Runs with PBEsol in VASP are used to find the biaxial strain in the (110) plane at which AlP (zinc blende) has a strain normal to the plane of 0.364 %, to within 0.070 %. Calculations are available only at the following settings: -1, -0.5, +0.5 and +1 %.

The first setting tried is +1 %, and the value there is -0.633 %.

Because a crystal that is stretched in a plane usually gets thinner across it, a value that is too low points the search towards +0.5 %, where the result is -0.324 %.

On a straight line through the two latest runs, the target falls at about -0.61 %. At -0.5 %, the nearest setting, the value is 0.338 %.

This value is acceptable, being within the tolerance, and the search concludes with three runs in all.